To find which of 11 crystals that contain hafnium reaches a formation energy of −3.536 eV/atom (within 0.100 eV/atom), I calculated candidates one after the other using LDA in Quantum ESPRESSO.

Each candidate's mean atomic mass was known in advance:

| candidate | structure | mean atomic mass (u) |
|---|---|---|
| Zr2HfNbN4 | P-6m2 | 63.7 |
| Hf2CN | C2/m | 95.7 |
| Sr2HfTiO6 | P4mm | 49.8 |
| Hf2TiNbO8 | Cmm2 | 52.1 |
| Hf2Nb3VN6 | P3m1 | 64.2 |
| ZrHfSiB | P4/mmm | 77.2 |
| HfSi | Cmmm | 103.3 |
| ZrHfN2 | R-3m | 74.4 |
| Zr3Hf3C2N2 | Pm | 86.1 |
| HfSi | Cmcm | 103.3 |
| Ba2ZrHfO6 | P4/mmm | 64.0 |

To choose, I relied on what earlier results show for crystals that contain hafnium: where the mean atomic mass is higher, the formation energy is mostly higher too.

1. First up was Zr3Hf3C2N2, with a result of −1.313 eV/atom.
2. The value was above the target. Going to a lower mean atomic mass meant Sr2HfTiO6, at 49.8 u, which gave −3.645 eV/atom.
3. Drawing a straight line through the last two points suggests a mean atomic mass of roughly 51.5 u. The closest remaining candidate is Hf2TiNbO8, at 52.1 u, which gave −3.496 eV/atom.

That matches the target of −3.536 eV/atom, so the search among the crystals ended here after three runs.